### Finding a crystal with a given minimum direct gap among crystals of space group C2/m

We searched 12 crystals of space group C2/m for one with a minimum direct gap of 1.9 eV, within 0.2 eV, computing the minimum direct gap of each candidate in turn with PBEsol in VASP. From earlier calculations, the candidates have the following values of mean nearest-neighbour distance.

```
candidate   mean nearest-neighbour distance (Å)
AlGa2Cu3O6                                 1.88
Ga5InN6                                    2.08
Sc2Si2O7                                   1.72
Sc2Al2InN5                                 2.10
Bi4BrNO4                                   2.31
Sb3Se4Br                                   2.73
Al2InN3                                    2.08
Cu2Ag2TeO6                                 1.99
BaCO3                                      1.57
Mg3ZnF8                                    1.99
BaGeP2O8                                   1.67
TaAlN2O                                    1.91
```

For crystals of space group C2/m, earlier results show a smaller minimum direct gap mostly where the mean nearest-neighbour distance is larger, so this trend guides the search. The first candidate is Mg3ZnF8, whose minimum direct gap comes out as 5.6 eV. The result exceeds the target, so the next choice was Sb3Se4Br, with its larger mean nearest-neighbour distance of 2.73 Å. It gives 0.7 eV. The result is under the target, so the next choice was Sc2Al2InN5, with its smaller mean nearest-neighbour distance of 2.10 Å. It gives 1.9 eV. The target, 1.9 eV, is thus matched within the tolerance, and the search ends with this crystal after three runs.